At what strain along [100] under uniaxial stress does the volume per atom of BaZnSO (Cmcm) reach 19.362 Å³, within 0.010 Å³? Calculations with r2SCAN in the unnamed plane-wave code answer the question. Runs were possible at a fixed set of values, namely -3, -2, -1 and 0 %.

At -1 %, the first calculation yields 19.447 Å³.

A known effect guides the next step: stretching a crystal usually gives it more volume. The value so far is too high. So the search moves to -3 %. That run gives 19.285 Å³.

A straight line through the last two runs reaches the target at about -2.0 %. The nearest available setting is -2 %, which gives 19.366 Å³.

That does it. The run at -2 % gives 19.366 Å³, and the target is reached after three runs.